HfO2 (P2_1/c): the biaxial strain in the (100) plane for a given effective electron mass

The question is which biaxial strain in the (100) plane brings the effective electron mass of HfO2 (P2_1/c) to 1.525 mₑ within 0.006 mₑ. It is answered by runs with PBE in GPAW 26.7.0. The available settings are limited to -1.5, -1, -0.5 and 0 %.

A first calculation at -1.5 % yields 1.564 mₑ. At the extreme setting of the first run, the value is too high. This leaves settings on one side only. The search moves to -0.5 %. It gives 1.482 mₑ. The linear estimate from the last two runs is about -1.02 %. The next run uses the nearest available setting, -1 %, and gives 1.522 mₑ. This meets the target of 1.525 mₑ. The search took three runs.